Here the thickness of a film with (11-20) faces is varied until the density of states near the Fermi level of ZrMoCN (P3m1) lies within 0.02 states/eV per atom of 0.88 states/eV per atom. Every run uses LDA and the program VASP 6.6.1. It should be borne in mind that the computations are limited to 4.5, 6, 7.5 and 9 Å.

The opening run is made at 9 Å, and it returns 0.49 states/eV per atom.
With the first run made at a limit of the range and its value too low, settings on only one side are left for consideration. 7.5 Å is selected next. The result is 0.56 states/eV per atom.
Since the last step helped without reaching the target, we carry on to 6 Å and find 0.69 states/eV per atom.
The direction was correct but the distance too small, so 4.5 Å comes next, giving 0.88 states/eV per atom.
That result is close enough to the target of 0.88 states/eV per atom, and the search ends after four runs.

Collecting the runs together in the order in which they were made gives the following table.

| thickness (Å) | DOS within 0.2 eV of the Fermi level (states/eV per atom) |
|---|---|
| 9 | 0.49 |
| 7.5 | 0.56 |
| 6 | 0.69 |
| 4.5 | 0.88 |